Using VASP 6.6.1 with HSE06, we change the thickness of a film with (11-20) faces for HgCdTe2 (P3m1) until its ionisation energy lies within 0.01 eV of 5.61 eV. Relaxation of the structures had been done earlier, with r2SCAN. Only 4.6, 6.9, 9.2 and 11.5 Å are available as settings for the runs.

At 9.2 Å, the first result is 5.70 eV. That is too high, and one run does not show which way to go, so a second run follows at 4.6 Å: 5.86 eV. The value moved away from the target, so we turn around and try 11.5 Å, which gives 5.61 eV. That meets the target 5.61 eV within the tolerance. Search complete after three runs.